At which biaxial strain in the (001) plane does the density of CaSe (rock salt) reach 3.88 g/cm³, within 0.01 g/cm³? Calculations with PBEsol in Quantum ESPRESSO 7.5 answer this. The available settings are -1.2, 0, +1.2 and +2.4 %. Runs at other settings are not possible.

Starting at 0 %, the result is 3.92 g/cm³.

The current value is too high. Since stretching a crystal usually lowers its density, the next run uses +1.2 %, which gives 3.85 g/cm³. No setting meets the tolerance. 0 % and +1.2 % are neighbours whose results bracket 3.88 g/cm³, and the closer of the two is +1.2 % at 3.85 g/cm³. Linear interpolation places the target near +0.7 %.